Finding the biaxial strain in the (100) plane that gives Ti8N5 (P-4m2) its wanted mean nearest-neighbour distance

This search asks at which biaxial strain in the (100) plane Ti8N5 (P-4m2) reaches a mean nearest-neighbour distance of 2.0332 Å, within 0.0010 Å. VASP with r2SCAN supplies the values. The available runs use -1.5, -0.75, 0, +0.75 and +1.5 %, and nothing lies in between.

The first run, at 0 %, gives 2.0538 Å.

The current result is too high. Since stretching a crystal usually moves its atoms apart, the next run moves to -1.5 %, which gives 2.0332 Å. This meets the target of 2.0332 Å within the tolerance, after two runs in total.